Among 13 crystals that contain silicon, we look for one whose density is 4.65 g/cm³, to within 0.30 g/cm³. Each candidate is calculated in turn with PBEsol, using VASP 6.6.1. The mean atomic mass is already known for all candidates. It is listed in the following table.

```json
[
  {"candidate": "ZrTi2TaSi8 (Pmm2)", "mean atomic mass (u)": 49.38},
  {"candidate": "Si9C (Imm2)", "mean atomic mass (u)": 26.48},
  {"candidate": "TiNbSi2C4 (P3m1)", "mean atomic mass (u)": 30.62},
  {"candidate": "ZrHfTi4V2Si8 (Cmmm)", "mean atomic mass (u)": 49.23},
  {"candidate": "CaSc2Si2 (P4mm)", "mean atomic mass (u)": 37.23},
  {"candidate": "Nb6SiPb (Pm-3)", "mean atomic mass (u)": 99.09},
  {"candidate": "ZrSiGe2O8 (Cmmm)", "mean atomic mass (u)": 32.71},
  {"candidate": "Mn2GaCo4Si (P4/mmm)", "mean atomic mass (u)": 55.43},
  {"candidate": "GeSiC2 (Cm)", "mean atomic mass (u)": 31.18},
  {"candidate": "ScInSi2O7 (C2/c)", "mean atomic mass (u)": 29.81},
  {"candidate": "NiPd2PtSi2 (P3m1)", "mean atomic mass (u)": 87.13},
  {"candidate": "Si2Ge (P6_3/mmc)", "mean atomic mass (u)": 42.93},
  {"candidate": "Ta3NbSi4 (Pmmm)", "mean atomic mass (u)": 93.51}
]
```

Within crystals that contain silicon, earlier results show a higher mean atomic mass mostly paired with a higher density, and this is what guides the choice here.

For ZrTi2TaSi8, the first candidate, the calculation gives a density of 5.59 g/cm³. Since the value is too high, the next candidate is CaSc2Si2, with a lower mean atomic mass of 37.23 u. Its result is 2.13 g/cm³. To bring the value up, we move to a higher mean atomic mass and take ZrHfTi4V2Si8, at 49.23 u. The calculation gives 5.62 g/cm³. By a linear estimate the target should lie at a mean atomic mass of about 45.89 u. No remaining candidate is closer than Si2Ge, at 42.93 u, and its result is 4.49 g/cm³. Since the result is within the tolerance, the search has found its crystal.